Calculations with RPBE in GPAW determine the band gap of 8 crystals of two elements, one at a time, until one comes to 3.4 eV, within 0.2 eV. Earlier calculations give the mean nearest-neighbour distance for every candidate, as listed below.

```
candidate           mean nearest-neighbour distance (Å)
Si3Ge (P3m1)                                       2.41
MgTe (zinc blende)                                 2.85
InP (WC type)                                      2.83
Ru3Mo (Fm-3m)                                      2.69
HfO2 (P4_2/nmc)                                    2.09
CO2 (P3_121)                                       1.41
BeS (zinc blende)                                  2.13
HfPt (CsCl type)                                   2.91
```

Earlier results for crystals of two elements show that those with a larger mean nearest-neighbour distance mostly have a smaller band gap. This trend guided the choice of candidates.

The first candidate is InP, with a band gap of 0.0 eV. Too low, so the search moves to a smaller mean nearest-neighbour distance. HfO2, with 2.09 Å, gives 4.6 eV. Linear estimation places the target at a mean nearest-neighbour distance near 2.28 Å. Among the candidates left, Si3Ge lies nearest, at 2.41 Å, and its result is 0.3 eV. A linear estimate from the last two results gives a mean nearest-neighbour distance of about 2.18 Å. Of the remaining candidates, BeS (2.13 Å) is closest. It yields 3.3 eV. This is the crystal that was looked for, and the search ends.